This entry records a search for the pressure that brings the lattice parameter c of GeO2 (rutile) to 2.849 Å, with a tolerance of 0.004 Å. Each run uses rigid-ion Morse in LAMMPS. The settings open to calculation are limited to 0, 4, 8 and 16 GPa.

The search begins at 0 GPa, which gives 2.880 Å. At this stage the result is too high. It is known that pressure usually shortens the lattice parameters, so the search moved to 8 GPa, which gave 2.860 Å. The last two runs, joined by a straight line, reach the target at approximately 12.4 GPa. The next run is therefore at 16 GPa, which gives 2.842 Å. No available setting reaches 2.849 Å within the tolerance. The adjacent settings 8 GPa and 16 GPa give results on either side of it. Setting 16 GPa is the closer, with 2.842 Å, and a linear estimate between the two gives about 12.9 GPa.

For reference, the runs are summarised here in the sequence in which they were made.

```
pressure (GPa)  c (Å)
0               2.880
8               2.860
16              2.842
```